The task is to find the biaxial strain in the (0001) plane that brings the strain normal to the plane of MgS (wurtzite) to 1.212 %, within 0.200 %. Calculations with PBE in GPAW answer it. At present the workflow accepts just the settings -1.6, -0.8, +0.8 and +1.6 %.

We start at +0.8 % and get -0.809 %. The result so far is too low. Since a crystal that is stretched in a plane usually gets thinner across it, the search moves to -0.8 %, which gives 0.780 %. Drawing a straight line through the last two results, we expect the target at about -1.23 %. The closest setting we can use is -1.6 %, which gives 1.532 %. Between -1.6 % and -0.8 %, which sit next to each other among the available settings, the result crosses 1.212 % without either run landing within the tolerance. The search reports -1.6 % as the closest, at 1.532 %. Linear interpolation gives about -1.26 %.